We want the biaxial strain in the (001) plane at which YSc2N3 (I4/mmm) has a maximum zone-centre phonon frequency without LO shift of 595.78 cm⁻¹, give or take 0.60 cm⁻¹. The runs below use PBEsol in Quantum ESPRESSO 7.5. The settings available are 0, +0.8, +1.6 and +2.4 %. No other values can be run.

I started at 0 %, which gives 587.67 cm⁻¹.
The first run already used the setting at the end of the range, and the value came out too low. That leaves only the settings on one side to try, so the next run was +0.8 %. It gave 591.89 cm⁻¹.
Drawing a straight line through the last two points puts the target near +1.54 %. The closest setting I can use is +1.6 %, and it gives 595.82 cm⁻¹.
That is within the tolerance, so the search stops here.

All of the runs discussed so far, in the sequence they were performed:

| strain (%) | max. phonon at Γ, no LO shift (cm⁻¹) |
|---|---|
| 0 | 587.67 |
| 0.8 | 591.89 |
| 1.6 | 595.82 |